### Si7Ge (R3m): volume per atom against biaxial strain in the (0001) plane

Target: a volume per atom of 20.043 Å³ for Si7Ge (R3m), within 0.050 Å³. The biaxial strain in the (0001) plane is varied in PBEsol runs with Quantum ESPRESSO. We can run at -1.6, -0.8, 0, +0.8 and +1.6 % only.

The search starts at 0 %, which gives 20.326 Å³. Stretching a crystal usually gives it more volume. With the current value too high, the next setting is -0.8 %, which yields 20.075 Å³. The run at -0.8 % gives 20.075 Å³, which meets the target of 20.043 Å³.